# Finding the pressure that gives AlB5As6 (Amm2) a chosen lattice parameter b

The pressure is varied until the lattice parameter b of AlB5As6 (Amm2), calculated with PBE+D3(BJ) in GPAW 26.7.0, lies within 0.0008 Å of 3.4493 Å. Calculations are available only at 0, 0.5, 1 and 2 GPa.

The search starts at 0.5 GPa, which gives 3.4529 Å.

So far the result is too high, and pressure usually shortens the lattice parameters. The search therefore continues with 1 GPa, giving 3.4489 Å.

This meets the target of 3.4493 Å within the tolerance after two runs.